I search for the strain along [1-100] under uniaxial stress that gives NbN (NiAs type) a volume per atom of 10.65 Å³, within 0.01 Å³. The runs use r2SCAN in the unnamed plane-wave code. I can run the calculations at -1.5, -0.75, 0, +0.75 and +1.5 % and at no other settings.

My first run is at −0.75 %. It gives 10.61 Å³.

So far the value comes out too low. I choose +0.75 % next because stretching a crystal usually gives it more volume, and it gives 10.70 Å³.

Drawing a straight line through the last two results, I expect the target near −0.08 %. I run the nearest available setting, 0 %, and get 10.66 Å³.

This lies within the tolerance, so I stop the search.